We asked at which biaxial strain in the (0001) plane the volume per atom of NiRu3 (P-6m2) reaches 13.21 Å³, to within 0.03 Å³, and answered this with WC calculations in SIESTA. Runs could be performed only at 0, +1, +2 and +3 %.

A first run at 0 % gives 12.85 Å³.

At this point the value is too low. It is known that stretching a crystal usually gives it more volume. Following this, we chose +2 %, which gives 13.21 Å³.

With this, the target of 13.21 Å³ is met within the tolerance, and the search is finished after two runs.